We determine the shear strain between [001] and [100] at which the mean nearest-neighbour distance of NiPt (P4/mmm) reaches 2.5807 Å to within 0.0020 Å, using r2SCAN calculations in the unnamed code. Runs are available exclusively at 0, +1.5, +3 and +4.5 %, and no intermediate settings were examined.

At 0 %, the first run returns 2.6211 Å.
With the extreme setting yielding an excessive value in the first run, the remaining candidates all lie on a single side. The subsequent calculation at +3 % returns 2.5934 Å.
A linear estimate from the two latest runs gives approximately +4.4 %. Running at the nearest available setting, +4.5 %, yields 2.5796 Å.
The target is reproduced within the tolerance, and the search terminates at this point.